Our aim is to find the strain along [1-100] under uniaxial stress at which ZnO (wurtzite) has a uniaxial stress of -1.3 GPa, within 0.2 GPa. To this end we carry out a series of LDA calculations in the unnamed plane-wave code. We should keep in mind that runs are possible only at -2, -1, +1 and +2 %.

The first run, at +2 %, gives 2.5 GPa.

To correct a value that is too high, we use the fact that more stretching needs more tensile stress. It points to -1 % as the next setting, for which we find -1.2 GPa. The result therefore lies close enough to the target of -1.3 GPa, and we stop after two runs.